Search over number of layers for the target ionisation energy of MoS2 (P6_3/mmc)

At what number of layers does the ionisation energy of MoS2 (P6_3/mmc) reach 5.498 eV, within 0.030 eV? Calculations with rev-vdW-DF2 in CP2K were used to find out. Calculations are available only at the following settings: 1, 2, 3 and 4 layers.

A first calculation at 1 layer yields 5.959 eV.

The first run sat at one end of the available settings and its value came out too high. That leaves only the settings on one side, so the next run uses 3 layers, which gives 5.377 eV.

The target lies between the results at 1 layer and 3 layers, so the next run is at 2 layers, between the two. It gives 5.481 eV.

That meets the target within the tolerance, which ends the search after three runs.